It is asked which of 11 crystals of space group I4/mmm that contain oxygen has a band gap of 3.41 eV, within 0.10 eV. The band gap is calculated with mBJ in VASP 6.6.1 for one candidate at a time. The geometries had been obtained in advance by relaxation with r2SCAN.

Values of the mean atomic mass, known beforehand for every candidate, are collected in the following table.

| candidate | mean atomic mass (u) |
|---|---|
| Na2HgO2 | 55.7 |
| Sr2SnO4 | 51.1 |
| KCuO | 39.5 |
| Ba4Zr2HfTiO12 | 57.5 |
| AlO | 21.5 |
| TlO | 110.2 |
| Sr4As2O | 73.8 |
| Zr2Pb3O7 | 76.3 |
| GaO | 42.9 |
| KNaLa2Sn4O12 | 50.3 |
| InO | 65.4 |

The selection makes use of the observation, from earlier results for crystals of space group I4/mmm that contain oxygen, that a higher mean atomic mass is mostly accompanied by a smaller band gap.

The search begins with Sr2SnO4, and its band gap is found to be 4.46 eV. The value is too high. The next candidate is therefore InO, whose mean atomic mass is higher, at 65.4 u, and for which 1.90 eV is obtained. A linear estimate from the last two results puts the target at a mean atomic mass of about 57.0 u. The closest remaining candidate is Ba4Zr2HfTiO12 (57.5 u), for which 3.39 eV is obtained. This crystal is therefore the one that was sought, and the search ends.